For MgCdSeS (P3m1), the biaxial strain in the (11-20) plane is sought at which the minimum direct gap comes to 1.26 eV, with a tolerance of 0.01 eV. The runs are PBE calculations performed in GPAW 26.7.0. The set of settings at which runs are possible is limited to 0, +0.5, +1 and +1.5 %.

Starting at 0 %, the calculation returns 1.31 eV. The search began at an extreme of the available settings. The value obtained there was too high, which leaves only settings on one side. Of these, +1 % is taken next and gives 1.21 eV.

A straight line through the last two runs reaches the target at about +0.50 %. The nearest available setting, +0.5 %, gives 1.26 eV. With this result inside the tolerance, the search ends.